**Adjustment of biaxial strain in the (11-20) plane to reach a prescribed mean nearest-neighbour distance for Cd4Hg2Se5S (P3m1)**

For Cd4Hg2Se5S (P3m1), the biaxial strain in the (11-20) plane giving a mean nearest-neighbour distance of 2.6590 Å within 0.0009 Å is located with PBE calculations in VASP 6.6.1. The settings available for runs are limited to -0.8, 0, +0.8 and +1.6 %.

The calculation at 0 % yields 2.6664 Å. It is known that stretching a crystal usually moves its atoms apart. With the current value too high, -0.8 % was therefore chosen next, and 2.6584 Å was obtained. This is within the tolerance, and the search ends. Interpolating between the runs, a value of exactly 2.6590 Å is expected at about -0.740 %.